Searching among point defects in crystals that contain mercury for a given change in volume per atom

The goal is a change in volume per atom of 2.135 %, to within 0.200 %, among 15 point defects in crystals that contain mercury. Candidates are calculated one after another with r2SCAN in the unnamed code.

Table: distance to the site's neighbours of each candidate, from earlier calculations.

\begin{tabular}{lrrr}
\hline
candidate & crystal structure & defect & mean distance to neighbours (Å) \\
\hline
ZnHgSeS & Pmm2 & I-doped, cell of 32 atoms & 2.94 \\
Zn2CdHgS4 & P3m1 & Ga-doped, cell of 32 atoms & 2.39 \\
CdHgS2 & Pna2\_1 & Zn-doped, cell of 32 atoms & 2.36 \\
KHgAs & P6\_3/mmc & In-doped, cell of 24 atoms & 2.64 \\
CdHg2Te2Se & P3m1 & Br-doped, cell of 24 atoms & 3.06 \\
Cd3Hg2SeS4 & I-4m2 & Al-doped, cell of 30 atoms & 2.29 \\
CdHgTeSe & R3m & Bi-doped, cell of 28 atoms & 2.82 \\
Zn4Hg3Te5Se2 & R3m & Ga-doped, cell of 42 atoms & 2.68 \\
CdHg2Se2S & Cmc2\_1 & Cl-doped, cell of 36 atoms & 2.89 \\
HgS & zinc blende & Pt-doped, cell of 32 atoms & 2.36 \\
Mg4ZnHgSe2S4 & Cm & I-doped, cell of 24 atoms & 2.91 \\
MgZn2Hg2Te5 & I-4m2 & Au-doped, cell of 50 atoms & 2.74 \\
CdHg3Te4 & Pmm2 & Ga-doped, cell of 32 atoms & 2.69 \\
CdHg2Te3 & C2 & Cu-doped, cell of 24 atoms & 2.53 \\
Hg4TeSe3 & P3m1 & In-doped, cell of 32 atoms & 2.76 \\
\hline
\end{tabular}

Guide for the choice: in earlier results for point defects in crystals that contain mercury, the change in volume per atom was mostly larger where the distance to the site's neighbours was larger. We start with I-doped ZnHgSeS and obtain 3.026 %. Since that is too high, Bi-doped CdHgTeSe, with a smaller distance to the site's neighbours of 2.82 Å, is next. Result: 1.418 %. From the last two results, a linear estimate puts the target near a distance to the site's neighbours of 2.87 Å. The next candidate is therefore Cl-doped CdHg2Se2S, with 2.89 Å. It gives 2.033 %. That is the crystal sought. Search complete after three runs.